The question is this. At which share of Sb replaced by As does the lattice parameter c of AlGa4Sb5 (Imm2) reach 5.9502 Å, within 0.0200 Å? Calculations with optB88-vdW in CP2K will answer it. Calculations are available only at the following settings: 0, 40, 60, 80 and 100 %.

The first run, at 40 %, gives 6.0431 Å.

So far the value is too high. To learn which way to go, we calculate at 0 % as well. This gives 6.2324 Å.

A straight line through the last two runs reaches the target at about 60 %. The nearest available setting is 60 %. It gives 5.9466 Å.

That value falls within the tolerance, and the search stops here.